For Mg4ZnO5 (I4/m) we ask which thickness of a film with (110) faces gives an electron affinity of 2.37 eV within 0.03 eV. The answer comes from a series of PBEsol calculations carried out in Quantum ESPRESSO. Keep in mind that runs are possible only at 4.7, 9.4, 14.2 and 18.9 Å.

Our first calculation is at 14.2 Å. It gives 2.28 eV.

That is too low, and from a single run we cannot tell which way to go. A second run at 4.7 Å gives 2.76 eV.

We now know the target falls between the results at 4.7 Å and 14.2 Å. At 9.4 Å, a setting between them, we get 2.38 eV.

This is close enough to 2.37 eV, so the search is complete after three runs.

The table below lists every run described above, in the order in which it was made.

| thickness (Å) | electron affinity (eV) |
|---|---|
| 14.2 | 2.28 |
| 4.7 | 2.76 |
| 9.4 | 2.38 |